Calculations with r2SCAN in VASP 6.6.1 were used to establish the pressure at which TaNbCo5Ru (Pmm2) attained a mean nearest-neighbour distance of 2.538 Å, with a tolerance of 0.001 Å. The grid of settings comprised 0, 2.5, 5 and 7.5 GPa only.

The first run, at 0 GPa, gave 2.554 Å.

The result was too high. It is known that pressure usually brings the atoms closer together. The search therefore moved to 2.5 GPa, and this run gave 2.546 Å.

The straight line through the previous two runs crossed the target at about 5.0 GPa. At 5 GPa, the setting nearest to this, the value was 2.538 Å.

With this result inside the tolerance, the search ended.